This section determines which strain along [001] under uniaxial stress brings the transverse strain of Si2GeO6 (C2) to -0.316 % within 0.040 %, using PBE in the unnamed code. Calculations are available only at -2, -1, +1 and +2 %.

Beginning at -2 %, the calculation returns 0.473 %.

It is known that a crystal that is stretched in one direction usually shrinks across it. Given a result that is too high, the search continued with -1 %, which gave 0.228 %.

From a linear estimate through the last two points, the target lies at about +1.2 %. The next run therefore uses +1 % and gives -0.214 %.

Moving further in the same direction, to +2 %, gives -0.398 %.

The neighbouring settings +1 % and +2 % give results on either side of -0.316 %, both outside the tolerance. No setting in the search satisfies it. The best available is +2 %, with -0.398 %, while a linear estimate puts the target at about +1.6 %.

The following table summarises every run discussed above, listed in the order of execution.

| strain (%) | transverse strain (%) |
|---|---|
| -2 | 0.473 |
| -1 | 0.228 |
| 1 | -0.214 |
| 2 | -0.398 |